Screening crystals that contain aluminium by Debye temperature

Using PET-OMat-S in UPET, I calculated the Debye temperature for one candidate at a time, to find which of 11 crystals that contain aluminium reaches 401.31 K within 10.00 K. The table below lists the mean atomic mass of each candidate, which was known beforehand:

```
candidate	structure	mean atomic mass (u)
AlInAg2Se4	P2_1	84
La2AlCoO6	P4/mmm	46
TiAl6W	P4/mmm	49
LaScAl2O6	P-3m1	33
Li2AlInSeS3	P1	41
Al2FeNi5	I4/mmm	50
AlCdAsSe	R3m	73
K4Na2Al2As3P	Cm	43
Al2NiCu4Ag	Pm	59
AlNi2Cu2	R-3m	54
TiCrAlC	P6_3mc	35
```

Among crystals that contain aluminium, a higher mean atomic mass has mostly gone together with a lower Debye temperature in earlier results, and this guided the search.

For Al2FeNi5, the first candidate, the result was 472.89 K.

To bring the value down, the next crystal needed a higher mean atomic mass. I took Al2NiCu4Ag, with 59 u, and the result was 333.86 K.

Joining the last two results by a straight line suggests a mean atomic mass of about 55 u. I took AlNi2Cu2 (54 u), the nearest of those left, and obtained 399.89 K.

This is the crystal I was looking for, so the search ends here.